Target transverse strain for CoAg3 (Pmm2): search over strain along [100] under uniaxial stress

Calculations with PBEsol in VASP are used to determine the strain along [100] under uniaxial stress at which the transverse strain of CoAg3 (Pmm2) equals -1.051 %, within 0.100 %. Calculations are available only at the following settings: -3, -1.5, +1.5 and +3 %.

The first run, at -1.5 %, gives 0.493 %.

It is known that a crystal that is stretched in one direction usually shrinks across it. As the value was too high, the search moved to +3 %, and the result was -1.012 %.

The deviation from the target is within the tolerance. The search therefore ends.